## Mean nearest-neighbour distance of TeH2O3 (P1) as a function of biaxial strain in the (001) plane

Which biaxial strain in the (001) plane brings the mean nearest-neighbour distance of TeH2O3 (P1) to 1.239 Å? We accept results within 0.001 Å. Each run is done with UPET 0.3.1 at the PET-MAD-S 1.6+D3(BJ) level. Runs are only possible at -3.6, -2.4, -1.2 and 0 %.

We start at 0 %. The result is 1.251 Å.

So far the result is too high. From physics, stretching a crystal usually moves its atoms apart. The next setting is chosen on the side this points to. -1.2 % gives 1.245 Å.

A straight line through the last two points hits the target near -2.4 %. Running at -2.4 %, the closest setting, gives 1.238 Å.

That is close enough to 1.239 Å. We stop after three runs.